The aim is to find the strain along [100] under uniaxial stress at which Ti3Al3Ru2 (Pmm2) has a maximum atomic spin moment of 0.12 μB, to within 0.01 μB. Runs are made with PBE in VASP. Possible runs are restricted to the settings -1.6, -0.8, 0, +0.8 and +1.6 %.

At -0.8 % the result is 0.20 μB. The value is above the target. With a single point the direction is not yet known, so we try +0.8 % next and get 0.28 μB. The linear estimate from the last two runs is about -2.40 %. The nearest setting that can be used is -1.6 %. It gives 0.12 μB. With this, the target 0.12 μB is met within the tolerance. The search is complete.

The table below lists all runs described above, in the order in which they were made.

| strain (%) | max. spin moment of an atom (μB) |
|---|---|
| -0.8 | 0.20 |
| 0.8 | 0.28 |
| -1.6 | 0.12 |